Search over biaxial strain in the (0001) plane for a target density of states near the Fermi level in RuMo (WC type)

For RuMo (WC type), runs with PBE in GPAW search for the biaxial strain in the (0001) plane that brings the density of states near the Fermi level to 0.89 states/eV per atom, within 0.01 states/eV per atom. At settings other than -0.8, 0, +0.8 and +1.6 %, no runs can be done.

A first calculation at 0 % returns 0.94 states/eV per atom. With the value above target and no direction yet known, a run at +1.6 % follows and yields 1.06 states/eV per atom. From the last two results, a straight line suggests roughly -0.67 %. The nearest choice is -0.8 %, which gives 0.89 states/eV per atom. This falls within the tolerance, so the search for 0.89 states/eV per atom ends with three runs.